The objective was a lattice parameter a of 7.764 Å, within 0.010 Å, from one of 13 crystals of space group Fm-3m that contain oxygen. Candidates were calculated one after another in VASP with AM05.

The mean atomic mass was known for each candidate in advance:

```
candidate  mean atomic mass (u)
Ba2ZnWO6                  61.99
Mg2HfTiO6                 37.10
CaAsO3                    32.60
Sr2TaInO6                 56.70
ZnWPb2O6                  75.96
ScTaPb2O6                 73.63
HfTiGe2O6                 46.76
Ba2TiSnO6                 53.72
HfTiSn2O6                 55.98
PbAsO3                    66.02
Sr2TaGaO6                 52.19
ScTaGe2O6                 46.72
TiTaGe2O6                 47.01
```

Previous results for crystals of space group Fm-3m that contain oxygen had shown that a higher mean atomic mass was mostly accompanied by a larger lattice parameter a, and the next pick was based on this.

The search started with HfTiSn2O6, which gave 7.991 Å. The value was above the target. CaAsO3 followed, with a lower mean atomic mass of 32.60 u, and yielded 7.760 Å. This crystal satisfied the criterion, and the search was closed.